The target was a strain normal to the plane of 2.32 % for Zn2SiGeN4 (P2_1), within 0.20 %, reached by varying the biaxial strain in the (001) plane. The calculations used PBEsol in VASP. Runs were possible only at -3, -1.5, +1.5 and +3 %.

The search started at +3 %, which gave −1.87 %. The value so far was too low. Since a crystal that is stretched in a plane usually gets thinner across it, the next run used −1.5 %, which gave 1.14 %. A linear estimate from the last two runs put the target near −3.3 %. The run at −3 %, the closest setting available, gave 2.44 %. This was close enough to 2.32 % to end the search. In total it took three runs.